# Tuning the minimum optical phonon frequency of LiAlO2 (R-3m) by varying the biaxial strain in the (0001) plane

The question is at which biaxial strain in the (0001) plane the minimum optical phonon frequency of LiAlO2 (R-3m) reaches 274.3 cm⁻¹, within 2.0 cm⁻¹. I answered it with PBE+D3(BJ) calculations in Quantum ESPRESSO. Calculations can only be done at -1, 0, +1 and +2 %.

A first calculation at 0 % returns 263.0 cm⁻¹. Too low, and one result says nothing about the direction. The next run, at +2 %, gives 242.9 cm⁻¹. Drawing a straight line through the last two results gives roughly −1.1 %. The next run is at −1 %, the nearest available setting, and gives 273.2 cm⁻¹. That result is within the tolerance of the target, which ends the search.

Below is each run in turn, in the same order as in the text above.

```
strain (%),min. optical phonon at Γ (cm⁻¹)
0,263.0
2,242.9
-1,273.2
```